The question is which of 10 crystals that contain scandium has a volume per atom of 19.43 Å³, to within 0.60 Å³. The volume per atom is calculated for one candidate at a time with the unnamed plane-wave code at the r2SCAN level. For each candidate, the mean atomic mass is available beforehand, as shown below.

```
candidate,structure,mean atomic mass (u)
ScAlN2,R-3m,25
ScZnCuSe3,Cm,68
LuScS2,P4/mmm,71
Sc2Ge,P6_3/mmc,54
ScAl2N3,P3m1,23
ScGeBiTe4,I-4m2,120
ScGaIn2O6,R3,44
Lu3Sc5Se,P-62m,92
LaScTa2O8,Cm,56
ScCoO3,R-3c,30
```

For crystals that contain scandium, previous results indicate that the volume per atom tends to be larger when the mean atomic mass is higher. This tendency informs which candidate is tried.

First in line is ScZnCuSe3, with a calculated volume per atom of 23.77 Å³.

To lower the result, a candidate with a lower mean atomic mass is needed, and Sc2Ge (54 u) is calculated next, giving 19.53 Å³.

The target of 19.43 Å³ is matched to within the tolerance, and the search among the crystals stops here.